We look for the biaxial strain in its plane that brings the band gap of Sn3Se2S4 (single layer) to 0.99 eV, within 0.01 eV, calculating each setting with WC in FLEUR MaX-R8.1. Before these calculations, the structures were relaxed with r2SCAN. Only the settings 0, +0.75, +1.5 and +3 % are available, so the search is limited to these values.

We start at 0 % and get 0.97 eV.

The value from the first run, made at the extreme setting, is too low. With only one direction left, we take +0.75 % next. The result is 0.99 eV. The value lies within the tolerance of the target, so no further runs are needed.